How strain along [001] under uniaxial stress controls the volume per atom of WSe3 (P4/mbm)

Calculations in VASP 6.6.1 with r2SCAN+D3(BJ) are used here. They should find the strain along [001] under uniaxial stress at which WSe3 (P4/mbm) reaches a volume per atom of 35.26 Å³, within 0.04 Å³. We may pick from -3, -2, -1 and 0 %. No other setting can be run.

The first run, at 0 %, gives 35.49 Å³. We know that stretching a crystal usually gives it more volume. The current value is too high. This points to −1 % as the next setting. The result is 35.28 Å³. This is within the tolerance. The search ends.